Out of 8 crystals that contain germanium, we want the one with an effective electron mass of 0.32 mₑ, within 0.01 mₑ. Calculations use mBJ in VASP 6.6.1 and treat one candidate at a time. The crystal structures had been relaxed with rev-vdW-DF2 before these calculations. From earlier calculations we have the following values of minimum direct gap for the candidates.

```
candidate	structure	minimum direct gap (eV)
GePbO2	Cm	1.9
ZnGeO2	Cmc2_1	3.2
GeSnS2	P4mm	0.8
Ge3SO6	P2_1/m	4.2
GeSn3O4	C2/m	1.2
Ge2TeS	R3m	0.8
GeSnS2	Pma2	1.0
GeSnS4	P-3m1	1.8
```

In earlier work on crystals that contain germanium, crystals with a larger minimum direct gap mostly had a larger effective electron mass. We rely on this trend, within crystals that contain germanium, to pick the next candidate.

We start with GeSnS4 and obtain 0.51 mₑ.

The value exceeds the target. Next is GeSn3O4, with a smaller minimum direct gap, namely 1.2 eV. The calculation gives 0.32 mₑ.

That makes it the crystal we set out to find.